# Matching a chosen longitudinal speed of sound within a set of crystals of space group Pmn2_1

This search goes through 14 crystals of space group Pmn2_1 looking for a longitudinal speed of sound of 8.2 km/s within 0.1 km/s. The longitudinal speed of sound of each candidate comes from a separate PET-OMat-S calculation in UPET 0.3.1. Here is the volume per atom for each candidate, as found in earlier calculations.

| candidate | volume per atom (Å³) |
|---|---|
| NiIrGe | 13.5 |
| MoGeO5 | 12.7 |
| TiNbO4 | 11.5 |
| GaIn2Sb2As | 31.9 |
| Ni4SiGe3 | 13.3 |
| NiMoSi2 | 12.8 |
| RuSbAs | 19.5 |
| NiPdGe2 | 15.2 |
| CoNiB2 | 7.9 |
| FeAuSi2 | 14.3 |
| NiRuSi2 | 13.0 |
| ScAlAsP | 23.0 |
| GaBPN | 11.9 |
| NiIrSi2 | 13.5 |

The search draws on a trend seen in earlier results for crystals of space group Pmn2_1: a larger volume per atom mostly comes with a lower longitudinal speed of sound.

To begin, we calculate ScAlAsP and obtain 5.4 km/s. The result is below the target. Next is TiNbO4, whose volume per atom is smaller at 11.5 Å³, and it comes out at 8.2 km/s. This is the crystal we were looking for, and the search ends here.